The question is which biaxial strain in the (001) plane gives LiScTeS (Pmm2) a volume per atom of 20.989 Å³, to within 0.030 Å³. I answered it with PBEsol calculations in GPAW 26.7.0. Runs are only available at -3, -2, -1 and 0 %.

First run at 0 %, result 21.679 Å³. The value is too high, and since stretching a crystal usually gives it more volume, the next run uses −1 %. It gives 21.440 Å³. The last two runs, joined by a straight line, put the target near −2.9 %. The closest available, −3 %, gives 20.982 Å³. Close enough to 20.989 Å³, so that ends the search after three runs.